## A search over thickness of a film with (10-10) faces for the wanted mean nearest-neighbour distance of Tc (hcp)

Which thickness of a film with (10-10) faces brings the mean nearest-neighbour distance of Tc (hcp) to 2.5741 Å? We accept anything within 0.0040 Å. To find out, we run PBEsol in VASP 6.6.1. Nothing between the listed points is computed. The available settings are 4.7, 7.1, 9.4 and 11.8 Å.

We start at 11.8 Å. The result is 2.6484 Å. With the extreme setting yielding an excessive value in the first run, the remaining candidates all lie on a single side. The subsequent calculation at 7.1 Å returns 2.6349 Å. We moved toward the target but stopped short. The next run is at 4.7 Å, further on. That gives 2.5753 Å. This meets the target 2.5741 Å within the tolerance. No more runs are needed.

All the runs are collected in the table that follows. The order is the order in which they were made.

| thickness (Å) | mean nearest-neighbour distance (Å) |
|---|---|
| 11.8 | 2.6484 |
| 7.1 | 2.6349 |
| 4.7 | 2.5753 |